We looked for the share of Br replaced by I at which SnPbBr4 (single layer) has a lattice parameter a of 4.523 Å, to within 0.009 Å, using PET-OMat-S in UPET 0.3.1. Calculations could be set up at 0, 50, 87.5 and 100 % and at no other settings.

We started at 0 %, which gave 4.440 Å. After the first run at the end of the range gave too low a value, the only settings left were on one side of it. We ran 87.5 % next. The result was 4.597 Å. The last two runs, joined by a straight line, pointed to about 46 %. The next run was at 50 %, the nearest available setting, and gave 4.524 Å. The value was within the tolerance, so we stopped after three runs.